Among 15 crystals of space group Cm, one with a longitudinal speed of sound of 2.808 km/s, within 0.100 km/s, was sought. Candidates were calculated one after another with PET-MAD-S 1.6 in UPET 0.3.1.

Earlier calculations had already given the mean nearest-neighbour distance for every candidate. These values are shown in the table.

| candidate | mean nearest-neighbour distance (Å) |
|---|---|
| AlGaIn2P4 | 2.41 |
| W2MoSi3Ge3 | 2.60 |
| Ga5SbAs3P | 2.44 |
| Cu2HgSiSe3S | 2.30 |
| CsK3Se6 | 2.79 |
| Mg3Zn2Cd4Se9 | 2.53 |
| Al5Sb2As2P | 2.48 |
| GaIn4Sb5 | 2.76 |
| Al2In4As3N3 | 2.17 |
| Al2GaAu3Te6 | 2.64 |
| Sc5GaN6 | 2.07 |
| Hg4Te2SeS | 2.67 |
| Zn3Hg5Se4S4 | 2.50 |
| In6SbAs3P2 | 2.61 |
| Al2Ga3In3Sb8 | 2.70 |

Among crystals of space group Cm, a larger mean nearest-neighbour distance had mostly gone with a lower longitudinal speed of sound in earlier results. The search used this as a guide, within crystals of space group Cm only.

The first calculation, for In6SbAs3P2, returned 4.128 km/s.

Above target, so the search moved to a larger mean nearest-neighbour distance: CsK3Se6 (2.79 Å) gave 2.765 km/s.

This was the crystal sought, and the search for 2.808 km/s ended after two runs.